**Locating the biaxial strain in the (11-20) plane at which AlBP2 (R3m) attains a prescribed phonon-limited electron mobility at 300 K normal to the strained plane**

Calculations with PBEsol in Quantum ESPRESSO are used to determine the biaxial strain in the (11-20) plane at which AlBP2 (R3m) attains a phonon-limited electron mobility at 300 K normal to the strained plane of 403.19 cm²/(V s), to within 20.00 cm²/(V s). For the mobility, the bands were fitted to HSE06 in VASP, and the electron–phonon couplings come from a GGA in Quantum ESPRESSO. The search is confined to the settings -1.5, -1, -0.5 and 0 %, since these are the only ones at which a run can be made.

Starting at -0.5 %, one obtains 461.35 cm²/(V s). The result exceeds the target. With only one run it is not yet known which way the setting should change, so a second run follows at -1.5 %, and it yields 861.80 cm²/(V s). Since the last change took the result further from the target, the next setting, 0 %, lies on the opposite side. It yields 393.69 cm²/(V s). That is close enough to 403.19 cm²/(V s), so no further run is needed. If one interpolates between the runs, the value of exactly 403.19 cm²/(V s) corresponds to about -0.070 %.

The table below summarises the full sequence of runs just described, from the first to the last.

| strain (%) | phonon-limited electron mobility at 300 K normal to the strained plane (cm²/(V s)) |
|---|---|
| -0.5 | 461.35 |
| -1.5 | 861.80 |
| 0 | 393.69 |